### Searching among crystals that contain tin for a given longitudinal speed of sound

The question is which of 13 crystals that contain tin has a longitudinal speed of sound of 3.708 km/s to within 0.100 km/s. The longitudinal speed of sound is obtained candidate by candidate from r2SCAN calculations in the unnamed plane-wave code. The mean atomic mass is already known for every candidate and is listed below:

```
candidate             mean atomic mass (u)
Ti3SnC (Pm-3m)                       54.86
TiMnCo4Sn2 (P4/nmm)                  71.99
CoNiSn2 (P4/mmm)                     88.76
Si3GeSn2N8 (Pm)                      36.17
Si9GeSn2 (Fmm2)                      46.90
SiSn (Imm2)                          73.40
Zr4NiPd3Sn4 (P-43m)                 101.47
CuAgSn2 (P-3m1)                     102.21
PtSn2 (fluorite)                    144.17
Mg2Sn (antifluorite)                 55.77
Zr5Sn3 (P6_3/mcm)                   101.53
FeRu2Sn (Heusler)                    94.17
SnAs (rock salt)                     96.82
```

Since earlier results for crystals that contain tin show that a higher mean atomic mass mostly comes with a lower longitudinal speed of sound, we choose the next candidate with this in mind.

For the first candidate, Zr4NiPd3Sn4, the calculation gives 5.182 km/s. The result is too high, so we pick CuAgSn2, which has a higher mean atomic mass of 102.21 u. Its calculation gives 3.753 km/s. This is the crystal we were looking for, so the search ends here after two runs.